This problem asks for the thickness of a film with (10-10) faces that brings the minimum direct gap of BeS (wurtzite) to 4.306 eV, within 0.006 eV. Each run is a TPSS calculation in VASP 6.6.1. The crystal structures had been relaxed with r2SCAN before these calculations. Runs are possible at 8.9, 11.8, 14.8 and 17.7 Å, and at no intermediate or other setting.

The search begins at 8.9 Å, where the result is 4.369 eV. The first run, at the extreme setting, gave a value that was too high, which leaves only one direction open. The run at 11.8 Å comes next and yields 4.304 eV. This is within the tolerance, and the search ends here.